**Matching a target minimum direct gap within a set of crystals of space group I-4m2**

Calculations with GFN1-xTB in tblite 0.8.0, performed for one candidate at a time, were used to find which of 11 crystals of space group I-4m2 has a minimum direct gap of 2.172 eV, within 0.100 eV.

Earlier calculations provide the mean nearest-neighbour distance for every candidate, as given below.

\begin{tabular}{lr}
\hline
candidate & mean nearest-neighbour distance (Å) \\
\hline
Si4SnC5 & 1.9366 \\
Si4GeC5 & 1.9441 \\
B7As2N5 & 1.6904 \\
B7P2N5 & 1.6663 \\
Si5Ge & 2.4294 \\
Si2C3 & 1.8526 \\
B3AsP2 & 1.9941 \\
B7PN6 & 1.6145 \\
Si4Ge5Sn & 2.4763 \\
Si6PbC7 & 1.9573 \\
Si6GeC7 & 1.9424 \\
\hline
\end{tabular}

For crystals of space group I-4m2, earlier results indicate that the minimum direct gap is mostly smaller where the mean nearest-neighbour distance is larger. This served as a guide in the search.

With Si4Ge5Sn as the first candidate, the minimum direct gap is 0.275 eV. The result falls short of the target. Moving to a smaller mean nearest-neighbour distance, we calculated B3AsP2 (1.9941 Å) and obtained 1.974 eV. From the last two results, a straight line meets the target at a mean nearest-neighbour distance of roughly 1.9379 Å. Among those left, Si4SnC5 is nearest with 1.9366 Å, and its result is 2.147 eV. With this result within the tolerance, the crystal meets the target of 2.172 eV, and no further candidates were examined.